# Matching a wanted density among crystals that contain scandium

Goal: find which of 16 crystals that contain scandium has a density of 7.297 g/cm³, within 0.100 g/cm³. Candidates are calculated one at a time with PET-OMAD-S in UPET. The mean atomic mass is available for all candidates:

```json
[
  {"candidate": "ScAlGa2N4", "structure": "Cmmm", "mean atomic mass (u)": 33},
  {"candidate": "ScGaInN3", "structure": "Imm2", "mean atomic mass (u)": 45},
  {"candidate": "ScInS2", "structure": "P6_3/mmc", "mean atomic mass (u)": 56},
  {"candidate": "Ba2ScTaS6", "structure": "R-3", "mean atomic mass (u)": 69},
  {"candidate": "Sc3Al2N5", "structure": "I4/mmm", "mean atomic mass (u)": 26},
  {"candidate": "YScB2N4", "structure": "P4/mmm", "mean atomic mass (u)": 26},
  {"candidate": "ScAl3Ga2N6", "structure": "P3m1", "mean atomic mass (u)": 29},
  {"candidate": "YScAl2As4", "structure": "R-3m", "mean atomic mass (u)": 61},
  {"candidate": "ScNbTe2", "structure": "P-3m1", "mean atomic mass (u)": 98},
  {"candidate": "ScCu2PS2", "structure": "I4/mmm", "mean atomic mass (u)": 45},
  {"candidate": "Y3Sc4N7", "structure": "Cm", "mean atomic mass (u)": 39},
  {"candidate": "Sc3AlN4", "structure": "C2/m", "mean atomic mass (u)": 27},
  {"candidate": "ScAgO2", "structure": "P6_3/mmc", "mean atomic mass (u)": 46},
  {"candidate": "Sc6AlGa3N10", "structure": "Amm2", "mean atomic mass (u)": 32},
  {"candidate": "ScCd", "structure": "CsCl type", "mean atomic mass (u)": 79},
  {"candidate": "ScAl2BiN4", "structure": "R-3m", "mean atomic mass (u)": 45}
]
```

The choice is guided by earlier results for crystals that contain scandium: there, a higher mean atomic mass mostly means a higher density.

Run 1, Ba2ScTaS6: 4.951 g/cm³. Since the value is too low, we pick ScNbTe2, whose mean atomic mass is higher at 98 u. The result is 7.324 g/cm³. That matches the target of 7.297 g/cm³, so this crystal is the one sought. The search ends after two runs.